**The in-plane stress of MoP (WC type) as the biaxial strain in the (11-20) plane is varied**

We sought the biaxial strain in the (11-20) plane at which the in-plane stress of MoP (WC type) reaches 4.88 GPa, within 0.90 GPa. The in-plane stress was calculated with PET-MAD-S 1.6 in UPET. Only -2, -1, +1 and +2 % are available as settings for the runs.

A first calculation at −2 % yields −9.77 GPa. It is known that more stretching needs more tensile stress. The result so far was too low, so the next setting was −1 %. This gave −4.57 GPa.

A straight line through the last two runs reaches the target at about +0.8 %. The nearest available setting is +1 %, which gives 4.38 GPa. This is within the tolerance, and the search ends.